The volume per atom of Cd4TeSe3 (Pmm2) as a function of share of Se replaced by S

For Cd4TeSe3 (Pmm2), the volume per atom depends on the share of Se replaced by S. We look for the setting that gives 27.59 Å³, within 0.10 Å³, using Stillinger-Weber in LAMMPS. Not every setting can be computed. The runs are limited to 0, 33.3, 66.7 and 100 %.

At 33.3 %, the starting point, the value comes out as 28.39 Å³.

The result is too high, but one point alone does not show the direction. A second run at 66.7 % gives 27.64 Å³.

The result lies within the tolerance, so no further runs are needed.